At which biaxial strain in the (001) plane does the density of Nb2RuWO8 (Cmm2) reach 7.109 g/cm³, within 0.010 g/cm³? I answer this with PBE calculations in VASP. Runs are available at -1, 0, +1 and +2 % and at no other settings.

My first run is at 0 %. It gives 7.194 g/cm³. Result so far: too high. It is known that stretching a crystal usually lowers its density, which points to +1 %. That run gives 7.112 g/cm³. This meets the target within the tolerance, which ends the search after two runs.